At which biaxial strain in the (100) plane does the volume per atom of Li4TaAlO6 (Amm2) come to 10.782 Å³, within 0.050 Å³? We answer this with PBEsol runs in VASP. The setup allows runs at -3, -1.5, 0, +1.5 and +3 % and at no other settings.

At 0 % the calculation returns 10.538 Å³.

So far the value is too low, and stretching a crystal usually gives it more volume. This points to +3 % as the next setting. It gives 11.012 Å³.

A straight line through the last two runs reaches the target at about +1.5 %. The nearest available setting is +1.5 %, and it gives 10.772 Å³.

The value is close enough to 10.782 Å³, so the search closes after three runs.